In this part we want to find which of 12 crystals that contain aluminium has a band gap of 0.955 eV, within 0.090 eV. The band gap is calculated for one candidate at a time with PBEsol in VASP 6.6.1.

From earlier calculations we already know the mean nearest-neighbour distance for every candidate. These values are shown here:

```
candidate    structure  mean nearest-neighbour distance (Å)
AlB2SbP2          P3m1                               2.1196
Ba3Al2Si2         Immm                               2.9314
LiAl4Cu3O8          C2                               1.8045
Li2LaAl3        P6/mmm                               2.7743
TiAlBi2O6       P4/mmm                               2.0671
Al2MoB2           Imm2                               2.0249
AlPO4              I-4                               1.5681
AlGa6As3P4         R3m                               2.3802
InAlN2          Pmn2_1                               1.9480
NaAl3Ag2O6        C2/m                               2.0692
Al5GaAg6O12      P-31m                               1.9653
HfAl2PbO6       P4/mmm                               1.9789
```

Among crystals that contain aluminium, earlier results show that a smaller band gap is mostly found where the mean nearest-neighbour distance is larger. This guided our choice. We started with HfAl2PbO6, which gives 2.179 eV. This is too high, so next we tried a crystal with a larger mean nearest-neighbour distance: AlGa6As3P4, whose mean nearest-neighbour distance is 2.3802 Å. It gives 0.967 eV. This crystal fits the target of 0.955 eV, and the search ends after two runs.